For Y2ScNbO7 (Cm), the biaxial strain in the (010) plane that gives a density of 4.05 g/cm³ within 0.01 g/cm³ is determined with PBE, using VASP. No settings other than -2.4, -1.2, 0, +1.2 and +2.4 % can be used for runs.

The initial calculation is performed at 0 % and yields 4.02 g/cm³. The value obtained so far is too low. Since stretching a crystal usually lowers its density, -2.4 % was run next, and 4.09 g/cm³ was obtained. The last two runs, joined by a straight line, point to about -1.0 %. The nearest setting that can be used is -1.2 %, where 4.05 g/cm³ is found. The target of 4.05 g/cm³ is thereby met within the tolerance. No further runs are needed.